The aim of this part of the work was to locate the pressure for which the volume per atom of ZrTi3Si4 (Pmm2) equals 14.048 Å³ within a tolerance of 0.090 Å³. The calculations were carried out with PBE in VASP. Since runs are possible only at 0, 5, 10 and 15 GPa, the answer is restricted to these values.

Starting at 0 GPa, we obtain 15.768 Å³. It is known that pressure lowers the volume per atom. As the current result was too high, this pointed to 5 GPa as the next setting, and the run there gave 14.925 Å³. A straight line through the last two results reaches the target at about 10.2 GPa. The nearest available setting is 10 GPa, which gives 14.437 Å³. From a linear estimate through the previous two runs, the target should lie at about 14.0 GPa. The closest setting that can be used is 15 GPa, and it gives 14.012 Å³. This value lies within the tolerance, so the search was complete after four runs.

For completeness, every run discussed in this section is collected in the following table, arranged in the order in which it was carried out.

| pressure (GPa) | volume per atom (Å³) |
|---|---|
| 0 | 15.768 |
| 5 | 14.925 |
| 10 | 14.437 |
| 15 | 14.012 |